### Search among crystals that contain selenium for a crystal with a specified net spin moment per atom

From 8 crystals that contain selenium, a crystal with a net spin moment per atom of 0.47 μB, within 0.03 μB, was sought. Each candidate was calculated individually with WC in GPAW. Structural relaxation had been carried out beforehand with PBEsol, and those structures were used without change.

The table below gives the density of states near the Fermi level for each candidate, as obtained in previous calculations.

```
candidate           DOS within 0.2 eV of the Fermi level (states/eV per atom)
CrSe (NiAs type)                                                        0.725
VAgSeO (Pmm2)                                                           0.469
HfVSe4 (Cmmm)                                                           0.647
Fe3Se4 (C2/m)                                                           0.860
LiFeSe2 (I4_1/amd)                                                      0.963
V2SeO2 (I4_1md)                                                         0.804
V3Te2Se (P-6m2)                                                         0.885
VAuSeO (Pmm2)                                                           0.591
```

Candidates were selected using the trend found earlier for crystals that contain selenium: a higher density of states near the Fermi level mostly came with a larger net spin moment per atom.

The search began with CrSe, which gave 1.63 μB.

As the last result was too high, the search moved to a lower density of states near the Fermi level and took VAgSeO (0.469 states/eV per atom), giving 0.47 μB.

This matched the target of 0.47 μB within the tolerance, so this crystal was the one being looked for.